At which strain along [0001] under uniaxial stress does the mean nearest-neighbour distance of NbMoN2 (P-3m1) come to 2.1591 Å, within 0.0010 Å? This is determined from PET-OMAD-S calculations carried out in UPET. The set of settings at which runs are possible is limited to -4.5, -3, -1.5 and 0 %.

The initial run is made at 0 % and yields 2.1801 Å. The current value is too high. It is known that stretching a crystal usually moves its atoms apart. The search therefore moves to -3 %, which yields 2.1655 Å.

Linear estimation from the last two results places the target near -4.3 %. The closest setting available is -4.5 %, where the value is 2.1593 Å. The result is within the tolerance, so the search is complete after three runs.

The runs described above are listed below in the order in which they were performed.

\begin{tabular}{lr}
\hline
strain (\%) & mean nearest-neighbour distance (Å) \\
\hline
0 & 2.1801 \\
-3 & 2.1655 \\
-4.5 & 2.1593 \\
\hline
\end{tabular}